The volume per atom of ZrTiSi4 (Pmmn) depends on the biaxial strain in the (010) plane. We look for the biaxial strain in the (010) plane at which it equals 15.54 Å³, within 0.03 Å³. All runs use LDA in VASP. The allowed settings are 0, +1, +2 and +3 %, and no others.

A first calculation at +2 % yields 15.34 Å³. The value so far is too low. We know that stretching a crystal usually gives it more volume. This tells us which side to search. The next setting is +3 %, and it gives 15.56 Å³. This is within the tolerance. The search ends here.